Among 13 films that contain potassium, which one has an ionisation energy of 5.1 eV to within 0.1 eV? I find out by calculating candidates one by one with PBEsol, in SIESTA. I list the band gap of each candidate as found in earlier calculations.

```
candidate         crystal structure                     film  band gap (eV)
KSnAs(10-10)                      –   7 Å, As at the surface           0.43
KNaPtC2(11-20)                    –  10 Å, Na at the surface           0.32
KMgSb(10-10)                 P6_3mc                    4.2 Å           0.99
KCl(110)                  CsCl type                    7.9 Å           4.63
CsKPtC2(11-20)                    –  10 Å, Cs at the surface           0.95
KMgBi(100)                        –    7 Å, K at the surface           0.40
K2Na3Cl5(100)                I4/mmm                    6.3 Å           4.29
KIO3(100)                    P2_1/m                    8.3 Å           3.20
KInI2(010)                        –   12 Å, K at the surface           1.36
K2Sn2SbAs(10-10)                  –   7 Å, Sb at the surface           0.25
K2Be2AsP(11-20)               P-6m2                    7.6 Å           1.43
KYS2(11-20)                    R-3m                    4.1 Å           3.14
RbKPtC2(11-20)                    –  10 Å, Rb at the surface           0.79
```

Among films that contain potassium, a larger band gap has mostly gone with a higher ionisation energy in earlier results. I let this guide which candidate to try.

1. A first calculation, for K2Be2AsP(11-20), gives an ionisation energy of 3.5 eV.
2. To bring the value up I take KIO3(100), whose band gap of 3.20 eV is larger. It yields 6.1 eV.
3. The value exceeds the target. Next comes KYS2(11-20), with a smaller band gap of 3.14 eV, and it gives 5.1 eV.

This crystal meets the target of 5.1 eV, so the search ends here.